At which biaxial strain in the (0001) plane does the volume per atom of WMo3S8 (P-6m2) attain 17.189 Å³, within a tolerance of 0.060 Å³? This question is addressed by PET-OMat-S+D3(BJ) calculations in UPET. The available runs are restricted to settings of -2, -1, 0, +1 and +2 %.

At 0 %, the first result is 17.520 Å³. The value obtained so far is too high. Since stretching a crystal usually gives it more volume, the next run used −2 %, which gave 16.946 Å³. A linear estimate from the last two runs gives about −1.2 %. The nearest setting that can be used is −1 %, yielding 17.230 Å³. With this result inside the tolerance, the search is complete after three runs in total.